We sought, among 15 crystals of space group P3m1 that contain sulfur, one with a density of 7.077 g/cm³, within 0.100 g/cm³. The density was calculated for one candidate at a time, using rev-vdW-DF2 in VASP.

Each candidate's mean atomic mass, known in advance, appears in the table below.

```
candidate	mean atomic mass (u)
Bi4SeS	158
WSbS3	80
Zr4Te4SeS3	88
Zr2WSnS8	62
PtSn4Se8S2	91
TiSn2Se2S4	63
Ca3SiS	36
ZrVMoS6	48
Ge2SeS3	53
PtMoSnS6	67
Hf3Se2S4	91
VSbS3	54
Hf5Se7S3	103
Zr2Sn3Se5S5	73
ZrVSe3S	69
```

For crystals of space group P3m1 that contain sulfur, earlier results indicate that the density is mostly higher where the mean atomic mass is higher. This served as a guide in the search.

With ZrVSe3S as the first candidate, the density is 5.258 g/cm³. With the value below the target, we turned to Hf5Se7S3, whose mean atomic mass is higher at 103 u, giving 7.120 g/cm³. This crystal is therefore the one sought, and the search ended after two runs.